### Selecting from crystals that contain chromium a crystal with a wanted net spin moment per atom

Which of these 14 crystals that contain chromium reaches a net spin moment per atom of 0.52 μB, within 0.04 μB? Candidates are calculated singly with PBEsol in Quantum ESPRESSO 7.5. From earlier calculations, the candidates have the following values of volume per atom.

| candidate | structure | volume per atom (Å³) |
|---|---|---|
| NbCr4C5 | R-3m | 8.878 |
| Ta2CrC3 | Immm | 10.327 |
| Cr2SeO | R-3m | 13.473 |
| NbCrN2 | P3m1 | 11.389 |
| CrPtTe2 | P-3m1 | 21.104 |
| CrAu3 | Cu3Au type | 16.512 |
| MgCrPBr | Pmm2 | 24.345 |
| Zr3Ta2CrC6 | P3m1 | 11.343 |
| CrO2 | P4_2/mnm | 9.310 |
| Li2CrF6 | P4_2/mnm | 10.294 |
| MnCrB7C | Pm | 7.064 |
| CrNiF4 | Cmmm | 11.452 |
| NbCrO4 | I4_1md | 10.683 |
| LaCrO3 | cubic perovskite | 11.407 |

Earlier results for crystals that contain chromium show that a larger volume per atom mostly goes with a larger net spin moment per atom. This guides the choice.

The first candidate is CrAu3, with a net spin moment per atom of 1.14 μB. To bring the value down, we choose a smaller volume per atom. Li2CrF6 has 10.294 Å³ and gives 0.22 μB. A straight line through the last two results puts the target at a volume per atom of about 12.322 Å³. Of the crystals left, CrNiF4 comes nearest (11.452 Å³), and it gives 0.85 μB. Linear estimate from the last two results: a volume per atom of about 10.845 Å³. The closest remaining candidate is NbCrO4, at 10.683 Å³. It gives 0.50 μB. This crystal meets the tolerance and ends the search.